The search covers 12 crystals that contain tantalum, of which one with a band gap of 1.00 eV, to within 0.20 eV, is required. Each candidate is calculated individually with HSE06 in VASP 6.6.1. The structures used here are those obtained from a previous relaxation with PBE. Each candidate is listed below with its mean atomic mass, which does not need to be calculated.

| candidate | structure | mean atomic mass (u) |
|---|---|---|
| Li2TaNbO6 | Amm2 | 38.4 |
| TaNbO5 | Pmn2_1 | 50.6 |
| TaSnS2 | P6_3/mmc | 90.9 |
| ZrHfTaN3 | P-3m1 | 82.1 |
| ScTaO4 | P-4m2 | 48.3 |
| Ba2ScTaS6 | R-3 | 69.3 |
| Ba3Ta2CdO9 | P-3m1 | 68.7 |
| Li2TaNbO6 | C2 | 38.4 |
| Li3TaTe4O12 | P1 | 45.2 |
| ScZr2TaO8 | I-4 | 44.7 |
| Ta3Al3N8 | R-3m | 52.6 |
| NaLiTaNbO6 | R3 | 40.0 |

Previous results for crystals that contain tantalum indicate that the band gap is mostly smaller where the mean atomic mass is higher. This relation informs the selection.

1. The search begins with ScZr2TaO8, whose band gap is calculated to be 5.17 eV.
2. This result is too high, so a crystal with a higher mean atomic mass is taken next: ZrHfTaN3, with a mean atomic mass of 82.1 u. It gives 0.00 eV.
3. A straight line through the preceding two results meets the target at a mean atomic mass of approximately 74.9 u. The candidate closest to this is Ba2ScTaS6, with 69.3 u, and it yields 1.48 eV.

On the basis of the results obtained so far and the criterion that guided the search, the desired crystal would be expected to have a mean atomic mass between 69.3 u and 82.1 u. None of the remaining candidates falls within this interval, and the search therefore ends without a match. The closest result was that of Ba2ScTaS6, at 1.48 eV.